Search over share of Al replaced by Zn for a chosen lattice parameter c of Mg5Al3 (Amm2)

I search for the share of Al replaced by Zn that gives Mg5Al3 (Amm2) a lattice parameter c of 10.376 Å (tolerance 0.010 Å), calculating with PBE in the unnamed code. Runs are possible at 0, 33.3, 66.7 and 100 % only, so I have to work with those points.

First run at 100 %: 10.279 Å. Result of the first run too low, and that run used the extreme setting at its end of the range. So I can only move one way. 66.7 % gives 10.298 Å. Right direction, too small a step. Next run at 33.3 %: 10.381 Å. The result matches the target of 10.376 Å closely enough, so I end the search.

Below is each run from the steps above, kept in the order I carried them out.

```
share replaced (%)	c (Å)
100	10.279
66.7	10.298
33.3	10.381
```